Searching among films that contain sulfur for a crystal with a chosen ionisation energy

Target for this search: an ionisation energy of 5.900 eV, within 0.060 eV, among 11 films that contain sulfur. Candidates are calculated in turn with r2SCAN in VASP 6.6.1.

Listed here is mean nearest-neighbour distance for the candidates, as found in earlier calculations.

\begin{tabular}{lrrr}
\hline
candidate & crystal structure & film & mean nearest-neighbour distance (Å) \\
\hline
SnPb4Se3S2(11-20) & R-3m & 4.2 Å & 2.733 \\
CsCSN(100) & Pnma & 12.3 Å & 1.791 \\
MgZn4S5(11-20) & R3m & 7.8 Å & 2.286 \\
HgS(110) & zinc blende & 12.5 Å & 2.495 \\
Cd3Se2S(100) & I-4m2 & 6.5 Å & 2.558 \\
Ba2S3(110) & I4\_1md & 4.2 Å & 2.616 \\
SnPb4TeS4(11-20) & R3m & 4.2 Å & 2.724 \\
PbS(11-20) & P6\_3mc & 6.2 Å & 2.610 \\
CdHgTeS(11-20) & R3m & 4.4 Å & 2.557 \\
MgZnSeS(11-20) & P3m1 & 10.0 Å & 2.378 \\
CdBiS2Br(010) & C2/m & 6.0 Å & 2.609 \\
\hline
\end{tabular}

Guiding the choice is a rule from earlier results for films that contain sulfur: as mean nearest-neighbour distance rises, ionisation energy mostly falls. A first calculation on SnPb4TeS4(11-20) yields 4.689 eV. Too low. Next is MgZn4S5(11-20), whose mean nearest-neighbour distance of 2.286 Å is smaller, with a result of 6.406 eV. Next, MgZnSeS(11-20) is chosen, since its mean nearest-neighbour distance of 2.378 Å lies nearest to the 2.415 Å given by a straight line through the last two results. It gives 6.259 eV. From the last two results, a straight line points to a mean nearest-neighbour distance of about 2.603 Å. Closest to that is CdBiS2Br(010), with 2.609 Å, which gives 5.864 eV. With 5.864 eV, CdBiS2Br(010) meets the target after four runs.